## Searching crystals that contain vanadium for a target transverse speed of sound

Using PET-OMAD-S in UPET 0.3.1, we calculate the transverse speed of sound of 13 crystals that contain vanadium one at a time until we find one that reaches 2.57 km/s within 0.10 km/s. The mean atomic mass of each candidate is known beforehand and is listed below.

```
candidate         mean atomic mass (u)
TaVN (P4/nmm)                     82.0
HfV3Si8 (Amm2)                    46.3
V6BC3 (Amm2)                      35.2
ScVNO (R3m)                       31.5
Ti3VSi2Ge2 (Pm)                   49.5
VPt2 (Immm)                      147.0
Zr3VC4 (Cmmm)                     46.6
Hf2VB6 (R-3m)                     52.5
Y2VAsO8 (I-4m2)                   36.0
TaV5CN5 (P3m1)                    43.1
VAlRe2 (F-43m)                   112.6
VWSi2 (Pmm2)                      72.7
Ti2NbVSi4 (Pmmm)                  44.0
```

Our choice is guided by earlier results for crystals that contain vanadium, in which a higher mean atomic mass mostly went along with a lower transverse speed of sound.

We start with Y2VAsO8, whose transverse speed of sound comes out as 3.43 km/s. Since the result is too high, VWSi2 comes next. Its mean atomic mass of 72.7 u is higher. The calculation gives 2.61 km/s. Since this is within the tolerance of the target, this crystal is the one we were looking for.